**Setting the volume per atom of LiLa2RuO6 (P2_1/c) by adjusting the biaxial strain in the (100) plane**

Which biaxial strain in the (100) plane brings the volume per atom of LiLa2RuO6 (P2_1/c) to 12.82 Å³, within 0.03 Å³? PBE calculations in VASP give the answer. Calculations can be done at -1.5, -0.75, 0, +0.75 and +1.5 % and at no other settings.

At +0.75 %, the first run gives 12.74 Å³. The current result is too low. This points to +1.5 %, because stretching a crystal usually gives it more volume, and the run at +1.5 % gives 12.87 Å³. The results for +0.75 % and +1.5 % lie on either side of the target 12.82 Å³, but neither is within tolerance. The closest is +1.5 % at 12.87 Å³. A straight line between the two results reaches the target at about +1.21 %.